# The pressure at which Ca2Zn3O5 (Immm) reaches a set volume per atom

The volume per atom of Ca2Zn3O5 (Immm) depends on the pressure. The aim is a value of 11.62 Å³, within 0.07 Å³. The runs use PBE in VASP. Calculations are available only at 0, 4, 8 and 16 GPa.

Run 1 is at 0 GPa and gives 12.37 Å³. A result that is too high calls for a change of setting. The change is chosen because pressure lowers the volume per atom. 8 GPa is taken next. It yields 11.59 Å³. The target of 11.62 Å³ is reached within the tolerance. The search ends after two runs.